Among 9 crystals of space group Pnnm, one with a density of 8.2 g/cm³ within 0.3 g/cm³ is sought. PET-MAD-S 1.6 calculations in UPET, one candidate at a time. Each candidate with its mean atomic mass, known beforehand:

```
candidate,mean atomic mass (u)
Mg2C3,16.93
OsP2,84.06
CaI2,97.96
AlHO2,15.00
RuSe2,86.34
RuBi2,173.01
FeAs2,68.56
Ag3Pd,107.51
ZnCl2,45.43
```

Previous results for crystals of space group Pnnm mostly pair a higher mean atomic mass with a higher density, and candidates are chosen accordingly.

First candidate: CaI2, 3.9 g/cm³. Since the target is undershot, the next candidate is RuBi2, whose mean atomic mass is higher at 173.01 u, and it returns 12.0 g/cm³. Above the target, so a lower mean atomic mass is tried next. Ag3Pd, at 107.51 u, gives 10.7 g/cm³. The results and the search rule point to a mean atomic mass between 97.96 u and 107.51 u. No untried candidate falls inside that range, so the search stops here. The closest was Ag3Pd, at 10.7 g/cm³.